Among 9 crystals of space group I-4m2, the search looks for one with a minimum optical phonon frequency of 69 cm⁻¹ (within 2 cm⁻¹). Each candidate is calculated separately with r2SCAN in VASP 6.6.1. Listed below is the bulk modulus for each candidate, known from calculations carried out earlier.

| candidate | bulk modulus (GPa) |
|---|---|
| Be2Cd3Se4S | 63.7 |
| GaIn2Sb2P | 54.1 |
| Al3SbAs2 | 68.7 |
| Al3AsP2 | 86.2 |
| Si2Sn | 72.7 |
| AlIn4P5 | 72.3 |
| AlIn4As5 | 61.1 |
| AlIn4Sb5 | 46.0 |
| Mg3Be2Se4S | 62.8 |

Earlier results for crystals of space group I-4m2 show that those with a higher bulk modulus mostly have a higher minimum optical phonon frequency. This guides the choice of candidates.

1. The first candidate is GaIn2Sb2P, and its minimum optical phonon frequency comes out as 46 cm⁻¹.
2. The last result is too low, so a crystal with a higher bulk modulus is next: Be2Cd3Se4S, whose bulk modulus is 63.7 GPa. It gives 26 cm⁻¹.
3. Against the rule of thumb, the result moved away from the target with Be2Cd3Se4S. The bulk modulus does not account for everything, so the search goes on. To bring the result up, the search picks a crystal with a higher bulk modulus: Al3AsP2 (86.2 GPa). It gives 116 cm⁻¹.
4. Drawing a straight line through the last two points gives a bulk modulus of roughly 74.5 GPa for the target, and the nearest remaining candidate, Si2Sn (72.7 GPa), yields 70 cm⁻¹.

The search stops here, since this crystal is the one that was looked for.